This search looked for the biaxial strain in the (110) plane that gave KCl (rock salt) a strain normal to the plane of -0.9 %, within 0.2 %. The strain normal to the plane was calculated with PBEsol, using Quantum ESPRESSO. The only settings at which runs could be carried out were -2, -1, +1 and +2 %.

The first run, at -1 %, gave 0.8 %. At this point the value was too high. From physics, a crystal that is stretched in a plane usually gets thinner across it. Following this, +2 % was run next and gave -1.5 %. A linear estimate based on the last two runs gave about +1.2 %. The run at the nearest available setting, +1 %, gave -0.8 %. Since this lay within the tolerance, no further runs were needed, and three runs had been made in total.